Selection of a crystal with a target mean nearest-neighbour distance from crystals that contain tungsten

Which of 12 crystals that contain tungsten has a mean nearest-neighbour distance of 2.189 Å, within 0.030 Å? The candidates are calculated one by one with r2SCAN in VASP.

The known mean atomic masses of the candidates are listed in the table below.

| candidate | mean atomic mass (u) |
|---|---|
| WP (P6_3/mmc) | 107.41 |
| CaWS4 (I4_1/a) | 58.69 |
| PtW (Pmma) | 189.46 |
| Ba2WMoO6 (Fm-3m) | 65.04 |
| NbW2CN2 (Amm2) | 83.44 |
| AlW2Mo (Imm2) | 122.65 |
| SrW2O6 (P-31m) | 61.25 |
| TaWMo (Fmm2) | 153.58 |
| NiW2 (fluorite) | 142.12 |
| HfAl2WN4 (P3m1) | 59.04 |
| NbW2 (CdI2 type) | 153.53 |
| Tl2WCl6 (Fm-3m) | 89.48 |

The choice is guided by earlier results for crystals that contain tungsten, in which those with a higher mean atomic mass mostly also have a larger mean nearest-neighbour distance.

1. A first calculation for TaWMo yields 2.730 Å.
2. Since the value is too high, a candidate with a lower mean atomic mass follows, namely SrW2O6 with 61.25 u. The calculation gives 2.038 Å.
3. A straight line through the last two results puts the target at a mean atomic mass of about 81.40 u. NbW2CN2 comes nearest among those left, at 83.44 u. It gives 2.196 Å.

Having reached the target after three runs, the search ends with this crystal.